Which of 13 crystals that contain lead has a density of states at the Fermi level of 0.27 states/eV per atom, within 0.02 states/eV per atom? To find out, the density of states at the Fermi level was calculated for one candidate after another with PBE in CP2K.

For each candidate, the known mean atomic mass is shown in the table below.

| candidate | mean atomic mass (u) |
|---|---|
| CdAuPb8 (C222) | 197 |
| HfNbPb2O6 (P4/mmm) | 78 |
| Ba2TiPbO6 (P4/mmm) | 63 |
| Sr2NbPbO6 (P4/mmm) | 57 |
| Si2Pb (C2/m) | 88 |
| Ge5Pb3 (Cm) | 123 |
| WPb2 (P6_422) | 199 |
| GePb2C (R3m) | 125 |
| Sr2SnPbO6 (P4/mmm) | 60 |
| TiRuPb2O6 (I4/m) | 66 |
| Ni6Pb2B (P-62m) | 86 |
| Si9Pb (R3m) | 46 |
| Sc2Pb2P2C (P-6m2) | 83 |

For crystals that contain lead, earlier results suggest that a higher mean atomic mass usually goes with a higher density of states at the Fermi level. This trend helped to decide which candidate to try next.

1. I began with WPb2, which gives 0.82 states/eV per atom.
2. As this is too high, a crystal with a lower mean atomic mass was needed, and HfNbPb2O6, at 78 u, gives 0.41 states/eV per atom.
3. The value is above the target, so the next candidate has a lower mean atomic mass. This is Si9Pb (46 u), which gives 0.11 states/eV per atom.
4. Based on a straight line through the last two results, the mean atomic mass needed is about 63 u. The closest remaining candidate is Ba2TiPbO6 (63 u), giving 0.06 states/eV per atom.
5. The rule of thumb does not work for Ba2TiPbO6, whose result moved away from the target. The mean atomic mass is evidently not the whole story, and the search goes on. Since the result is too low, I moved to TiRuPb2O6, whose mean atomic mass is higher at 66 u, and this gives 0.26 states/eV per atom.

This meets the target: TiRuPb2O6 gives 0.26 states/eV per atom, after five runs altogether.